I want to find which of 10 crystals of three elements has an elastic constant C13 of 21 GPa, within 2 GPa. I calculate the elastic constant C13 for one candidate at a time with r2SCAN+D3(BJ) in GPAW 26.7.0. From earlier calculations I already have the mean nearest-neighbour distance of each candidate:

\begin{tabular}{lrr}
\hline
candidate & structure & mean nearest-neighbour distance (Å) \\
\hline
HgCdTe2 & P3m1 & 2.822 \\
ZnHgSe2 & P6\_3mc & 2.491 \\
GaIn3Te4 & P3m1 & 2.743 \\
Al3As2P & P3m1 & 2.405 \\
Li3BrCl2 & I4/mmm & 2.517 \\
GaAlP2 & P-4m2 & 2.361 \\
LaAlTe3 & P3m1 & 2.810 \\
HfSeS & P3m1 & 2.593 \\
Zn2SeS & P-4m2 & 2.356 \\
GaIn3Se4 & P3m1 & 2.598 \\
\hline
\end{tabular}

Earlier results for crystals of three elements show that those with a larger mean nearest-neighbour distance mostly have a lower elastic constant C13. I use this to choose the next candidate. Candidate 1 is LaAlTe3. Result: 14 GPa. That falls short, so I went to a smaller mean nearest-neighbour distance with GaIn3Te4 (2.743 Å): 9 GPa. GaIn3Te4 went the wrong way, contrary to the rule of thumb. Clearly the mean nearest-neighbour distance is not the only factor. To bring the value up I chose HfSeS, whose mean nearest-neighbour distance of 2.593 Å is smaller. Its result is 8 GPa. The result for HfSeS moved away from the target, against the rule of thumb, so the mean nearest-neighbour distance is not all that counts. To bring the value up I chose ZnHgSe2, whose mean nearest-neighbour distance of 2.491 Å is smaller. Its result is 42 GPa. The last two results point, along a straight line, to a mean nearest-neighbour distance near 2.554 Å. I ran Li3BrCl2, whose mean nearest-neighbour distance is 2.517 Å, and got 20 GPa. This is within tolerance, so the search ends here after five runs.